Adjustment of share of N replaced by C to set the density of states near the Fermi level of Zr3HfN4 (Cmmm)

Calculations with PBE in VASP were used to find the share of N replaced by C giving Zr3HfN4 (Cmmm) a density of states near the Fermi level of 0.33 states/eV per atom, within 0.01 states/eV per atom. The set of settings was fixed in advance at 0, 25, 50, 75 and 100 %, so runs could be made at these values only.

At 75 %, the first run gave 0.20 states/eV per atom. The value was too low. With only one run, the direction was unknown, so a second run followed at 25 %, giving 0.28 states/eV per atom. The step had helped but fell short, and a run further on at 0 % gave 0.33 states/eV per atom. This was within the tolerance, and the search ended after three runs.

A record of all runs, in the order in which they were performed, is given below.

\begin{tabular}{lr}
\hline
share replaced (\%) & DOS within 0.4 eV of the Fermi level (states/eV per atom) \\
\hline
75 & 0.20 \\
25 & 0.28 \\
0 & 0.33 \\
\hline
\end{tabular}